Selecting from crystals of space group P4/mmm for a required volume per atom

Using LDA in VASP, we calculate the volume per atom of 11 crystals of space group P4/mmm one after the other until one of them comes within 0.20 Å³ of 11.03 Å³.

The mean atomic mass is known beforehand for all candidates and is given in the following table.

| candidate | mean atomic mass (u) |
|---|---|
| ZnCd2Pt | 121 |
| BaCa2Sn3O9 | 48 |
| Ba2LuNbO6 | 64 |
| Sr2TiMnO6 | 37 |
| Fe3Co2Ni | 57 |
| InCuPd2 | 98 |
| ScAlN2 | 25 |
| Al2Cu | 39 |
| HfSnPb2O6 | 81 |
| ScMn2CrN | 44 |
| GeSb | 97 |

For crystals of space group P4/mmm, earlier calculations show that the volume per atom is mostly larger where the mean atomic mass is higher. We made use of this trend when choosing candidates.

1. First we calculate Ba2LuNbO6 and obtain 14.22 Å³.
2. Since the value is too high, the next choice is Al2Cu, with a lower mean atomic mass of 39 u. Its result is 15.46 Å³.
3. Al2Cu did not behave as the rule of thumb predicts, so the mean atomic mass is not all that counts. The search continues from here. To bring the value down, we take ScAlN2, which has a lower mean atomic mass (25 u). This gives 9.73 Å³.
4. The next candidate is chosen with a straight line through the last two results, which meets the target at a mean atomic mass of about 28 u. This is closest to Sr2TiMnO6 (37 u), which gives 10.97 Å³.

Since this crystal meets the target, we stop here.